**Searching crystals that contain phosphorus for a given mean nearest-neighbour distance**

This page records a search among 17 crystals that contain phosphorus for a mean nearest-neighbour distance of 2.370 Å (tolerance 0.030 Å). Each candidate was calculated individually with PBEsol as implemented in Quantum ESPRESSO 7.5. Each candidate is listed below together with its known mean atomic mass.

| candidate | structure | mean atomic mass (u) |
|---|---|---|
| Ga2PN | Pmn2_1 | 46.1 |
| Ta2AsPO10 | C2 | 44.8 |
| SrAu4P2 | R-3m | 133.9 |
| TiAlInP3 | P3m1 | 47.1 |
| GaIn2SbP2 | P3m1 | 80.5 |
| AlIn2P2N | P3m1 | 55.4 |
| Sn2Pb4P2O13 | Imm2 | 63.6 |
| KZnP | P6_3/mmc | 45.2 |
| BaInP | I4_1md | 94.4 |
| AlP | wurtzite | 29.0 |
| Ga5P4N | Imm2 | 48.7 |
| SiP2 | Pa-3 | 30.0 |
| Al2GaP2N | P3m1 | 33.3 |
| Ga2InSbP2 | Imm2 | 73.0 |
| Ta3Nb2P5 | Cm | 88.4 |
| MoP | rock salt | 63.5 |
| V4P2O | P-6m2 | 40.2 |

For crystals that contain phosphorus, earlier results indicate that the mean nearest-neighbour distance is mostly larger where the mean atomic mass is higher. The choice of candidates follows this tendency. The search begins with KZnP, which gives 2.696 Å. To lower the result, a candidate with a lower mean atomic mass is needed. AlP, at 29.0 u, gives 2.365 Å. This is the crystal that was looked for, and the search concludes after two runs.